### Selecting a crystal from crystals of three elements by its volume per atom

Among 14 crystals of three elements, I look for one whose volume per atom is 15.00 Å³ within 0.60 Å³. Each candidate gets its own LDA calculation in SIESTA 5.4.2. For every candidate, the mean atomic mass is known in advance and given below.

| candidate | mean atomic mass (u) |
|---|---|
| Os2TeSe3 (P3m1) | 124 |
| LiSbO2 (P3m1) | 40 |
| In2Si2O7 (C2/m) | 36 |
| WMoTe4 (Pmma) | 132 |
| ScAl3N4 (P-43m) | 23 |
| TaNbP2 (Pmm2) | 84 |
| TiNb7N8 (P2/m) | 51 |
| YAgO2 (R-3m) | 57 |
| Ga4Sb3P (P-43m) | 84 |
| Sn2SeS (Pmc2_1) | 87 |
| HfNb7N8 (P2/m) | 59 |
| W4Se5S3 (P3m1) | 102 |
| InAgAu3 (P3m1) | 163 |
| Hf3IrSi4 (Pm) | 105 |

Earlier results for crystals of three elements show that those with a higher mean atomic mass mostly have a larger volume per atom. I use this to choose the next candidate.

My first run is for LiSbO2, and the result is 14.24 Å³.

The result is below the target. Next is TiNb7N8, with a higher mean atomic mass of 51 u, which gives 10.26 Å³.

The rule of thumb fails for TiNb7N8: its result is further from the target. So the mean atomic mass does not settle it, and I keep searching. Being too low, the result pointed to a higher mean atomic mass. Sn2SeS (87 u) was calculated next and gave 24.68 Å³.

Linear estimate from the last two runs: a mean atomic mass of about 63 u. Of those left, HfNb7N8 (59 u) is nearest and gives 10.51 Å³.

Too low, so I move to a higher mean atomic mass and pick TaNbP2 (84 u). The result is 15.28 Å³.

This crystal meets the target, and I end the search.